Goal: a Fermi velocity of 2.219 ×10⁵ m/s, within 0.100 ×10⁵ m/s, among 11 crystals of space group Cmmm. Method PBE, program unnamed, one crystal per run. Earlier calculations give the following volume per atom for the candidates.

```
candidate  volume per atom (Å³)
MnCo3                      11.3
TiTa                       17.7
TaMn                       14.7
TiMo                       16.0
In3Sn                      27.6
MnRu3                      13.9
TiV                        15.2
MnFe3                      11.3
TaMo                       16.9
ZrTi2O                     15.0
VSi                        13.0
```

Guide for the search: in earlier results for crystals of space group Cmmm, Fermi velocity mostly rises with volume per atom, a larger volume per atom going with a higher Fermi velocity.

Began with ZrTi2O, which gives 2.862 ×10⁵ m/s. Above target, so smaller volume per atom next: MnRu3, volume per atom 13.9 Å³, gives 3.181 ×10⁵ m/s. MnRu3 moved the result away from the target, against the rule of thumb. Volume per atom does not decide alone. Search continues. Since the value exceeds the target, the next candidate should have a smaller volume per atom. The calculation for MnCo3, whose volume per atom is 11.3 Å³, gives 2.176 ×10⁵ m/s. Accepted as the crystal looked for. Total: three runs.